Among 9 crystals that contain titanium, a crystal with a density of 5.0 g/cm³, within 0.4 g/cm³, was sought. Candidates were calculated one after another with vdW-DF-cx in SIESTA. The following table lists the known mean atomic mass of each candidate.

| candidate | mean atomic mass (u) |
|---|---|
| TiPbSO2 (P4/mmm) | 63.83 |
| SrTi2PbO6 (P4/mmm) | 48.65 |
| TiOs (CsCl type) | 119.05 |
| TiTa6 (R-3) | 161.94 |
| TiWO5 (I4mm) | 44.53 |
| TiTa2Nb2N5 (R-3m) | 66.56 |
| Ba2TiPbO6 (P4/mmm) | 62.57 |
| Li2TiO3 (C2/c) | 18.29 |
| Ti3WO8 (P2/m) | 37.95 |

Earlier results for crystals that contain titanium showed that those with a higher mean atomic mass mostly had a higher density, and this guided the choice of candidates.

Starting with TiPbSO2, the density was found to be 7.0 g/cm³. This was too high, so a crystal with a lower mean atomic mass was tried next: TiWO5, with a mean atomic mass of 44.53 u. It gave 4.2 g/cm³. Based on a linear estimate from the last two results, the target corresponded to a mean atomic mass of about 50.04 u. Next came SrTi2PbO6, the nearest remaining candidate (48.65 u), which gave 6.7 g/cm³. The closest value obtained was 4.2 g/cm³, for TiWO5. The results up to that point, read together with the rule used to choose candidates, indicated that the wanted crystal would have a mean atomic mass between 44.53 u and 48.65 u. Because no remaining candidate had a mean atomic mass within that range, the search was concluded after three runs without a match.